# Crystals of three elements screened by transverse speed of sound

We seek, among 10 crystals of three elements, one whose transverse speed of sound is 2.37 km/s within 0.10 km/s, calculating the transverse speed of sound of one candidate at a time with PBE in VASP. Earlier calculations give the following values of volume per atom for the candidates.

| candidate | structure | volume per atom (Å³) |
|---|---|---|
| Sn4AsP3 | Pm-3m | 22.56 |
| AlRuO3 | cubic perovskite | 10.16 |
| BaSrCl4 | P4/mmm | 31.26 |
| NaInS | P4/mmm | 27.94 |
| CrFeB8 | P2/m | 7.29 |
| BPO4 | I-4 | 11.02 |
| TiCoSb | half-Heusler | 17.03 |
| ScIn3O6 | R3 | 12.96 |
| Cu4SeS | Amm2 | 17.76 |
| Al3PN2 | Imm2 | 13.33 |

The choice is guided by earlier results for crystals of three elements, in which those with a larger volume per atom mostly have a lower transverse speed of sound.

First, BaSrCl4. Result: 1.92 km/s. Too low. Next candidate, smaller in volume per atom: NaInS (27.94 Å³), with 2.00 km/s. The last two results, joined by a straight line, place the target near a volume per atom of 12.59 Å³. ScIn3O6, with 12.96 Å³, comes nearest and gives 3.19 km/s. The linear estimate for the volume per atom is about 23.28 Å³, and of the remaining candidates Sn4AsP3 comes nearest, with 22.56 Å³. It gives 2.49 km/s. Result: no crystal found. From the results so far and the rule that guided the search, the wanted crystal should have a volume per atom between 22.56 Å³ and 27.94 Å³. No untried candidate lies in this interval. Closest result: Sn4AsP3, with 2.49 km/s.